Using WC in GPAW 26.7.0, I calculate the effective hole mass of one candidate at a time until one of 12 crystals of three elements reaches 2.577 mₑ, within 0.100 mₑ. All structures come from an earlier relaxation with PBE.

The table shows the band gap of the candidates, taken from earlier calculations.

| candidate | structure | band gap (eV) |
|---|---|---|
| Al3InP4 | Cm | 1.57 |
| BiSbO4 | Cmmm | 0.76 |
| ScAlO3 | Cc | 4.27 |
| NbBiO4 | P-4m2 | 0.35 |
| SiGeO4 | C222_1 | 4.24 |
| ZrSiC2 | P3m1 | 1.06 |
| Cd6Te5S | Cm | 0.34 |
| LiBiO2 | P6_3/mmc | 0.56 |
| Na5LiS6 | Amm2 | 0.66 |
| TiSiC2 | P3m1 | 1.08 |
| Tl3SbS4 | I-43m | 1.32 |
| Ga8SbP7 | Cm | 0.37 |

Earlier results for crystals of three elements show that those with a larger band gap mostly have a larger effective hole mass. I use this to guide my choice.

I begin the search with Tl3SbS4 and obtain an effective hole mass of 0.707 mₑ. The value falls short of the target, so I move to ScAlO3, whose band gap of 4.27 eV is larger. The calculation gives 2.747 mₑ. A straight line through the last two results puts the target at a band gap of about 4.02 eV. Of the crystals left, SiGeO4 comes nearest, with 4.24 eV, and it gives 2.569 mₑ. This candidate is the one I wanted, found after three runs.